# A search of crystals of space group P6_3/mmc that contain aluminium for a given density

The question to be answered is which of 12 crystals of space group P6_3/mmc that contain aluminium has a density of 6.185 g/cm³, within 0.200 g/cm³. The density is calculated for one candidate at a time with PBEsol in VASP 6.6.1.

The following table gives the known mean atomic mass of every candidate.

```
candidate  mean atomic mass (u)
AlInO2                    43.45
LaAl3C3                   36.56
Cr2AlSi                   39.76
AlCN2                     16.75
Nb2Al3Ir                  76.50
Zn3Al                     55.78
Cr2AlGe                   50.90
YAlSe3                    70.56
Cr2AlC                    35.75
HfAlPd2                  104.58
AlCuO2                    30.63
Nb2Al                     70.93
```

The selection is guided by earlier results for crystals of space group P6_3/mmc that contain aluminium, in which a higher mean atomic mass mostly accompanies a higher density. The first candidate chosen is Cr2AlGe. Its density is calculated as 6.515 g/cm³. This is too high, so a crystal with a lower mean atomic mass is taken next: AlInO2, whose mean atomic mass is 43.45 u. It gives 6.147 g/cm³. This crystal is therefore the one sought, and the search is ended.